The task was to identify which of 12 crystals of space group C2/m that contain oxygen has a Young's modulus of 201.34 GPa within 7.00 GPa. The Young's modulus was computed successively for individual candidates with rigid-ion Morse in LAMMPS.

For each candidate, the volume per atom is already available from earlier calculations and is given in the table below.

```
candidate  volume per atom (Å³)
Al4SnO8                  10.206
Zr3GeO8                  11.903
Sr3Ca2O5                 15.566
MgTiO3                   11.412
Mg3Zn2O5                  9.335
ZrO2                     15.062
Mg3ZnO4                   9.407
SrCa3O4                  14.394
Mg4Zn3O7                  9.322
Er2Si2O7                 12.951
Ba2Sn3O8                 16.351
GeO2                      9.898
```

Earlier results for crystals of space group C2/m that contain oxygen show that those with a larger volume per atom mostly have a lower Young's modulus. This trend was used to guide the choice among the candidates. For Zr3GeO8, the first candidate, the calculation yields 319.61 GPa. Since the result is too high, Ba2Sn3O8, whose volume per atom is larger at 16.351 Å³, was calculated next, giving 90.43 GPa. A straight line through the two most recent results meets the target at a volume per atom near 14.198 Å³. The nearest remaining candidate, SrCa3O4 with 14.394 Å³, gives 146.93 GPa. Linear estimation from the two most recent results points to a volume per atom of about 12.509 Å³. Among the remaining crystals, Er2Si2O7, with 12.951 Å³, is closest and gave 177.42 GPa. The search concluded without a match. On the basis of the results obtained and the rule that guided the selection, the desired crystal should have a volume per atom between 11.903 Å³ and 12.951 Å³, but none of the untried candidates falls within this interval. The closest result was that of Er2Si2O7, at 177.42 GPa.